Among crystals of space group C2/m, one crystal with the wanted formation energy

One at a time, 10 crystals of space group C2/m are examined with PBE+U in VASP to find a crystal whose formation energy comes to -1.92 eV/atom, within 0.07 eV/atom.

For each candidate, the mean atomic mass is available in advance, as shown here.

```
candidate     mean atomic mass (u)
Na2Ti7V2O19                     26
Cs6Ni2O5                        77
Na2Cr6O13                       27
Sr3Ti4Mn2O15                    34
Mn4PbO8                         43
Cs2Cr2Bi2O7                     69
Ni2Ag2F7                        42
Fe2NiBi3O9                      63
KNaFeF5                         27
Gd3Ni7P4                        72
```

Earlier results for crystals of space group C2/m show that those with a higher mean atomic mass mostly also have a higher formation energy, and this guides the choice among the candidates. The search starts with Na2Ti7V2O19, which gives -3.14 eV/atom. Too low, then. Moving to a higher mean atomic mass leads to Fe2NiBi3O9 (63 u), for which the calculation returns -1.52 eV/atom. With the value above the target, Mn4PbO8 is chosen for its lower mean atomic mass of 43 u. Its result is -1.72 eV/atom. The result exceeds the target, and the search turns to a lower mean atomic mass. The choice is Ni2Ag2F7, at 42 u, which yields -1.89 eV/atom. The result identifies this crystal as the one sought, which concludes the search.